Finding the biaxial strain in the (001) plane that gives In2Si2O7 (C2/m) a set volume per atom

The task: find the biaxial strain in the (001) plane that gives In2Si2O7 (C2/m) a volume per atom of 12.17 Å³, within 0.02 Å³. We calculate with PBEsol in VASP. We can run the calculation only at -2, -1, 0, +1 and +2 %.

The first run, at 0 %, gives 12.05 Å³.

Physics points the way here: stretching a crystal usually gives it more volume. With the value too low, we pick +2 %. The result is 12.26 Å³.

The last two runs give a linear estimate of about +1.1 %. We choose +1 %, the closest setting, and find 12.16 Å³.

This meets the target of 12.17 Å³. The search ends.